Which strain along [111] under uniaxial stress gives BP (zinc blende) a mean nearest-neighbour distance of 1.9591 Å within 0.0004 Å? Calculations with PET-OMAD-S in UPET answer this. No settings other than -1, -0.5, 0, +0.5 and +1 % can be run.

The first run, at +0.5 %, gives 1.9579 Å. The current value is too low. It is known that stretching a crystal usually moves its atoms apart. Accordingly, +1 % comes next and yields 1.9589 Å. This is within the tolerance, so the search ends after two runs.